For MoS2 (single layer), the share of S replaced by Se is to be found at which the lattice parameter a comes to 3.211 Å ± 0.007 Å. Each setting is calculated with PBE in CP2K 2026.2. The possible settings for a run are limited to 0, 25, 50, 75 and 100 %, so the answer has to be found among these values.

We begin at 50 %, which yields 3.265 Å.

The value lies above the target, and a single point does not tell the direction, so we try 100 % next and obtain 3.341 Å.

Assuming a straight-line dependence through the last two runs, the target would be met at about 14 %. At 25 %, the nearest available setting, the result is 3.231 Å.

A linear estimate from the last two points puts the target near 11 %, so the run is made at 0 %, the closest setting available, and gives 3.198 Å.

No available setting meets the target. The neighbouring settings 0 % and 25 % give results on either side of 3.211 Å, yet both fall outside the tolerance. Of the two, 0 % comes closest at 3.198 Å, and linear interpolation places the target at about 10 %.